## Search for the shear strain between [0001] and [11-20] that gives Si3N4 (P31c) the wanted minimum direct gap

Using VASP with PBEsol, a series of runs for Si3N4 (P31c) was made to locate the shear strain between [0001] and [11-20] that gives a minimum direct gap of 4.57 eV to within 0.01 eV. Only the settings 0, +1.8, +3.6 and +5.4 % were accessible in the calculations.

The first run, at 0 %, gives 4.60 eV. The first run was made at one end of the available range, and its result was too high. Only settings on one side of it therefore remain, and the next run uses +1.8 %, which gives 4.57 eV. Since this is within the tolerance, no further runs are needed, and the search is complete after two runs.